Which of the crystals that contain aluminium has the wanted transverse speed of sound

Calculations with GFN1-xTB in tblite 0.8.0, one candidate at a time, should find which of 9 crystals that contain aluminium has a transverse speed of sound of 3.021 km/s within 0.030 km/s.

Earlier calculations give the mean nearest-neighbour distance of each candidate, as the following table lists.

| candidate | mean nearest-neighbour distance (Å) |
|---|---|
| AlGa2As3 (I-4m2) | 2.4591 |
| Al5As3P2 (Imm2) | 2.3845 |
| Al3Ga5As4P4 (Cm) | 2.4166 |
| Al2Ga3InAs6 (C222) | 2.4373 |
| Al6As5P (P3m1) | 2.4033 |
| Al3AsP2 (P-4m2) | 2.3945 |
| Al2Ga2SbP3 (Amm2) | 2.4199 |
| Al3Ga4As6P (I-4m2) | 2.4452 |
| Al2AsP (Pm) | 2.3855 |

The choice follows a trend from earlier results for crystals that contain aluminium: those with a larger mean nearest-neighbour distance mostly have a lower transverse speed of sound.

The first candidate, Al3AsP2, gives 3.520 km/s.

Too high, so we pick a crystal with a larger mean nearest-neighbour distance, namely Al2Ga2SbP3 at 2.4199 Å. It yields 3.004 km/s.

This value meets the target of 3.021 km/s, so the search has found its crystal.